Here we search for a band gap of 1.37 eV, within 0.07 eV, among 14 crystals with the spinel structure that contain sulfur. Candidates are calculated one at a time with r2SCAN in VASP.

For each candidate, the mean nearest-neighbour distance is known from earlier calculations, as shown in the table.

```
candidate  mean nearest-neighbour distance (Å)
ZnIn2S4                                 2.4465
Lu2CdS4                                 2.5911
In2CdS4                                 2.5704
CaCo2S4                                 2.3565
MnCr2S4                                 2.3966
Sc2CdS4                                 2.5461
Cr2CuS4                                 2.2917
Co2CuS4                                 2.2415
CuIr2S4                                 2.3244
Sc2ZnS4                                 2.4185
Co2PdS4                                 2.2573
Co2NiS4                                 2.1811
ZnCr2S4                                 2.3525
Ni2CuS4                                 2.2561
```

For crystals with the spinel structure that contain sulfur, a larger mean nearest-neighbour distance mostly goes with a larger band gap, according to earlier results. This helps us decide which candidate to try.

First we calculate CuIr2S4 and obtain 0.00 eV.

We need a higher result, which points to a larger mean nearest-neighbour distance. In2CdS4, with 2.5704 Å, gives 1.75 eV.

A straight line through the last two results puts the target at a mean nearest-neighbour distance of about 2.5170 Å. Of the remaining candidates, Sc2CdS4 (2.5461 Å) comes nearest, and it gives 1.37 eV.

Sc2CdS4 meets the target with 1.37 eV, after three runs.